## Finding the biaxial strain in the (001) plane that gives FeCo2WP2 (Pmc2_1) the wanted density

To find the biaxial strain in the (001) plane that brings the density of FeCo2WP2 (Pmc2_1) to 10.12 g/cm³, within a tolerance of 0.02 g/cm³, a sequence of PBE calculations was run with VASP. In practice this question can only be addressed at -4.5, -3, -1.5 and 0 %, since these are the only settings at which runs are possible.

The first run, at -3 %, gives 10.24 g/cm³. The result so far was too high, and since stretching a crystal usually lowers its density, the next run used 0 %, which gave 9.97 g/cm³. Linear estimation from the two most recent results places the target near -1.7 %. The closest setting on offer is -1.5 %, where the result is 10.11 g/cm³. The run at -1.5 %, giving 10.11 g/cm³, satisfies the target, and the search ends after three runs.